Finding the biaxial strain in the (001) plane at which LaIrGe3 (I4mm) reaches a target mean nearest-neighbour distance

We wanted to find the biaxial strain in the (001) plane at which the mean nearest-neighbour distance of LaIrGe3 (I4mm) came to 2.6090 Å, within 0.0010 Å, and answered this with r2SCAN calculations in GPAW. Only -1, 0, +1 and +2 % were open to calculation, so the answer had to be chosen from among these values.

The search started with a run at -1 %, which gave 2.5826 Å. At this stage the value was too low. It is known that stretching a crystal usually moves its atoms apart. The search therefore continued with +1 %, and the result was 2.6025 Å. According to a straight line through the two latest points, the target lay near +1.7 %. A run at +2 %, as close to this as possible, gave 2.6091 Å. The run at +2 % gave 2.6091 Å, which was within the tolerance, so the search ended there.

The following table summarises the runs in the order in which they were done.

```
strain (%),mean nearest-neighbour distance (Å)
-1,2.5826
1,2.6025
2,2.6091
```